To establish the biaxial strain in the (0001) plane that gives MgZn2O3 (P-3m1) a minimum direct gap of 1.879 eV, within 0.010 eV, a series of PBE calculations is run in Elk. Structural relaxation had been performed separately, with PBEsol, before the values reported here were computed. Calculations are available only at 0, +1.5, +3 and +4.5 %.

The search begins at 0 %, where the result is 1.956 eV. A value that is too high at the very edge of the range leaves only one direction open. Accordingly, +3 % is tried next, with a result of 1.791 eV.

The last two results, joined by a straight line, point to about +1.4 %. The nearest available setting is used, at +1.5 %, and gives 1.877 eV. This is within the tolerance of the target, and the search ends here.